For SiC (P6_3mc), the aim was to find the biaxial strain in the (0001) plane at which the volume per atom reaches 10.37 Å³, to within 0.03 Å³. The calculations were made with PBE in SIESTA 5.4.2. As it stands, we can compute results at -1.5, -0.75, 0, +0.75 and +1.5 % and at no other settings.

At +0.75 %, the first calculation gave 10.79 Å³. With the result too high, I relied on the fact that stretching a crystal usually gives it more volume. That points towards 0 %, which gave 10.64 Å³.

A linear estimate from the last two runs places the target at about -1.35 %. I ran the nearest available setting, -1.5 %, and obtained 10.35 Å³. As this is within the tolerance, no further runs were needed. The search took three runs in total.